The task is to find a crystal with a minimum direct gap of 1.2 eV among 12 crystals of three elements. A result within 0.2 eV counts. We run HSE06 in VASP 6.6.1, one candidate at a time. All structures had already been relaxed with PBEsol. The calculations here used those structures. Each candidate's mean atomic mass is known in advance. The table gives it:

| candidate | mean atomic mass (u) |
|---|---|
| Ga3InP4 (R3m) | 56 |
| Na3SbS4 (I-43m) | 40 |
| In2CS (R3m) | 68 |
| Ga4InN5 (I-4m2) | 46 |
| Li8ZrO6 (R-3) | 16 |
| RbLiSe (P4/nmm) | 57 |
| ScInO3 (R3m) | 42 |
| TaNbO5 (Pm) | 51 |
| OsSbS (P2_1/c) | 115 |
| HfSiO4 (I-4m2) | 45 |
| TaNbN2 (Pc) | 75 |
| AlInO3 (R3c) | 38 |

For crystals of three elements, past results show a trend. When the mean atomic mass is higher, the minimum direct gap is mostly smaller. We let this guide the search. We start with TaNbO5. The result is 3.7 eV. Above the target, so the next candidate should have a higher mean atomic mass. TaNbN2, at 75 u, gives 1.3 eV. This crystal is the one we were looking for.